**Locating a desired density of states near the Fermi level among crystals that contain indium**

To find which of 10 crystals that contain indium has a density of states near the Fermi level of 0.27 states/eV per atom within 0.02 states/eV per atom, I calculated the candidates one by one using GPAW at the r2SCAN level. For each candidate, the mean nearest-neighbour distance was already available from earlier calculations. These values are as follows.

| candidate | mean nearest-neighbour distance (Å) |
|---|---|
| Li2InNi (F-43m) | 2.67 |
| CaInAu2 (Heusler) | 3.03 |
| InTe (rock salt) | 3.11 |
| In2Cu (CdI2 type) | 2.71 |
| InH2F (P4/mmm) | 1.94 |
| InBP2 (P3m1) | 2.13 |
| InSiB (P6_3/mmc) | 2.40 |
| AlInGe4N2 (P-6m2) | 2.37 |
| InIrBi (half-Heusler) | 2.82 |
| LiIn2Pt (Heusler) | 2.83 |

Among crystals that contain indium, a larger mean nearest-neighbour distance has mostly gone with a higher density of states near the Fermi level in earlier results. This guided the choice of candidates.

A first calculation for InIrBi gave 0.46 states/eV per atom.

The value was too high. AlInGe4N2 has a smaller mean nearest-neighbour distance (2.37 Å) and gave 0.27 states/eV per atom.

Its value matches the target of 0.27 states/eV per atom within the tolerance, so this is the crystal I was looking for.